# Search over the biaxial strain in the (0001) plane for a desired strain normal to the plane of GaInO3 (R32)

The target is a strain normal to the plane of −1.410 % for GaInO3 (R32), to within 0.200 %. Runs with PBE in VASP at different values of the biaxial strain in the (0001) plane are used to locate it. Only the settings -2.4, -1.2, +1.2 and +2.4 % were available for the runs.

A first calculation at +1.2 % gives a value of −1.019 %. With the value too high, the choice of the next setting follows from the fact that a crystal that is stretched in a plane usually gets thinner across it. Accordingly, +2.4 % is tried next, and it yields −1.995 %. No setting among those available is within the tolerance. The results for the neighbouring settings +1.2 % and +2.4 % enclose the target of −1.410 %, and the nearer one is +1.2 % with −1.019 %. If the result varies linearly between them, the target corresponds to about +1.7 %.